The aim here is to find the strain along [001] under uniaxial stress at which ScInN2 (C2/m) has a volume per atom of 12.24 Å³, to within 0.01 Å³, using PBE in VASP 6.6.1. We can run calculations at -1.2, 0, +1.2 and +2.4 %, and at no other settings.

A first calculation at 0 % yields 12.31 Å³. It is well established that stretching a crystal usually gives it more volume. With the current value too high, the sensible next choice is −1.2 %, and it yields 12.24 Å³. With the result inside the tolerance around the target of 12.24 Å³, the search is complete.